Here we search 10 sheets that contain silicon for one with a band gap of 2.1 eV, with a tolerance of 0.1 eV. Each step is an r2SCAN+D3(BJ) calculation in VASP 6.6.1 for a single candidate.

The table below lists the mean nearest-neighbour distance of each candidate, taken from earlier calculations.

| candidate | form | mean nearest-neighbour distance (Å) |
|---|---|---|
| SiS2 | single layer | 2.15 |
| ZrSiTe | 2 layers | 2.78 |
| InSiTe3 | 3 layers | 2.57 |
| Zn3SiSe | single layer | 2.44 |
| SiSeS | 2 layers | 2.37 |
| Si3GeC2O4 | 2 layers | 1.72 |
| CrSiTe3 | 2 layers | 2.52 |
| SiP2 | 2 layers | 2.24 |
| ScSiTe3 | 2 layers | 2.56 |
| SiP | 2 layers | 2.26 |

Earlier results tell us something helpful about sheets that contain silicon: those with a larger mean nearest-neighbour distance mostly have a smaller band gap. We let this guide the search.

First up is ZrSiTe, for which we obtain 0.0 eV. We are below the target, so we go to SiS2, whose mean nearest-neighbour distance of 2.15 Å is smaller. This gives 2.1 eV. We are now close enough to the target of 2.1 eV, and this crystal is the one we wanted.